### Locating a crystal with a set formation energy among crystals of space group I-42m that contain tellurium

Of 12 crystals of space group I-42m that contain tellurium, which reaches a formation energy of -0.1705 eV/atom, within 0.0100 eV/atom? Calculations with PET-OMat-S in UPET 0.3.1 answer this, one candidate at a time.

Earlier calculations provide the mean nearest-neighbour distance listed below for each candidate.

```
candidate   mean nearest-neighbour distance (Å)
ZnCdHg2Te4                                2.761
Ga2InCuTe4                                2.703
ZnAu2SnTe4                                2.740
Cu3PTe4                                   2.560
Cu2HgGeTe4                                2.638
CdCu2PbTe4                                2.678
NaGa2CuTe4                                2.680
Cu3SbTe4                                  2.615
LiGa2CuTe4                                2.628
CoCu2GeTe4                                2.547
TiCdCu2Te4                                2.645
Ag3PTe4                                   2.644
```

The choice is guided by earlier results for crystals of space group I-42m that contain tellurium: a larger mean nearest-neighbour distance usually comes with a lower formation energy.

1. First candidate: ZnCdHg2Te4. Its formation energy comes out as -0.3073 eV/atom.
2. The result lies below the target, so Ga2InCuTe4 is tried next, as its mean nearest-neighbour distance is smaller (2.703 Å). It gives -0.1713 eV/atom.

The result is within the tolerance. This crystal is the one sought, found after two runs.